## Nb (bcc): pressure required for a given lattice parameter a

The pressure at which the lattice parameter a of Nb (bcc) equals 3.2700 Å, to within 0.0040 Å, is found by calculations in LAMMPS 22 Jul 2025 with EAM. Runs can be carried out at 0, 3, 6 and 12 GPa and at no other setting.

First run: 0 GPa, result 3.3079 Å. With the value too high, the next setting is chosen on the side indicated by physics: pressure usually shortens the lattice parameters. This gives 3 GPa, with the result 3.2881 Å.

Fitting a straight line to the last two runs gives roughly 5.7 GPa. The closest setting is 6 GPa, where the value is 3.2700 Å. The result lies within the tolerance, and the search stops here, after three runs.